The aim was a mean nearest-neighbour distance of 2.158 Å for Sc3Al2InN6 (P3m1), within 0.001 Å, by varying the pressure. Calculations used PET-OMAD-S in UPET 0.3.1. Only 0, 2, 4, 6 and 8 GPa are available as settings for the runs.

Starting at 0 GPa, we obtain 2.165 Å.

The current result is too high. Because pressure usually brings the atoms closer together, the search moved to 2 GPa, which gave 2.158 Å. The search stops here, since the result matches 2.158 Å within the tolerance.